# Finding the pressure at which H3C4S3N (P2_1/c) reaches a set band gap

Using mTASK in VASP, runs at several settings of pressure are made until the band gap of H3C4S3N (P2_1/c) lies within 0.02 eV of 1.00 eV. The crystal structures were relaxed beforehand with another method, HSE06+D3. The setting must be one of 0, 0.5, 1 and 2 GPa, as no other runs are possible.

Starting at 0 GPa, the result is 1.17 eV. Result of the first run: too high, at an extreme setting. That leaves the settings on one side only. Next: 0.5 GPa, which gives 1.01 eV. Since this lies within the tolerance of the target value, no further runs are needed.